The question here is at which share of Ge replaced by Zr the lattice parameter b of HfSi2Ge3N8 (Pm) reaches 3.0956 Å, within 0.0100 Å. I answered it with PBE calculations in VASP 6.6.1. Only a fixed set of settings could be run, namely 0, 33.3, 66.7 and 100 %.

The starting point was 66.7 %, where the value came out as 3.2118 Å. The result lay above the target, and with only one run the direction was unclear. A run at 33.3 % gave 3.1474 Å.

From a straight line through the previous two runs, I estimated about 6 %. The nearest setting available was 0 %, where the value came out as 3.0983 Å. With this value inside the tolerance, I ended the search, having made three runs.